### The pressure at which Zn4GaCdOs2 (R-3m) reaches a given density

This part of the data set asks at which pressure the density of Zn4GaCdOs2 (R-3m) reaches 12.0 g/cm³, within 0.1 g/cm³. The answer comes from calculations with PBE in VASP. The data set contains runs for 0, 4, 8 and 16 GPa, and for no other settings.

At 0 GPa, the first calculation gives 11.4 g/cm³.

The value so far is too low. Since pressure raises the density, the next run uses 8 GPa, which gives 12.0 g/cm³.

This is within the tolerance, and the search ends after two runs.